### A target band gap among crystals of three elements

Let's search 15 crystals of three elements for one whose band gap comes to 2.7 eV, within 0.2 eV, calculating one candidate at a time with r2SCAN in VASP.

The table gives the mean atomic mass for all the candidates, known beforehand.

| candidate | mean atomic mass (u) |
|---|---|
| Al2InN3 (P1) | 35.1 |
| ScSbTe (I4/mmm) | 98.1 |
| Al2GaN3 (Cm) | 27.6 |
| MgZnTe2 (P-4m2) | 86.2 |
| ZnTlCl3 (cubic perovskite) | 75.2 |
| Mg3MoN4 (Pmn2_1) | 28.1 |
| GaAl3N4 (P-43m) | 25.8 |
| BeH2O2 (P2_12_12_1) | 8.6 |
| YAl7N8 (Cm) | 24.4 |
| InB3As4 (Amm2) | 55.9 |
| GaAl3N4 (P-4m2) | 25.8 |
| LuYAs2 (R-3m) | 103.4 |
| Al2GaSb3 (Imm2) | 81.5 |
| Ga4As3P (P-4m2) | 66.8 |
| GaB3As4 (P-43m) | 50.2 |

Going by earlier results for crystals of three elements, those whose mean atomic mass is higher mostly have a band gap that is smaller. That steers the next pick.

The first candidate is GaB3As4, and it gives 0.7 eV.

Below the target. Next is YAl7N8, whose mean atomic mass is lower at 24.4 u, giving 3.8 eV.

A linear estimate from the last two results suggests a mean atomic mass of roughly 33.6 u. The nearest remaining candidate is Al2InN3, with 35.1 u, and it gives 2.7 eV.

Here we have it: this crystal is the one we wanted.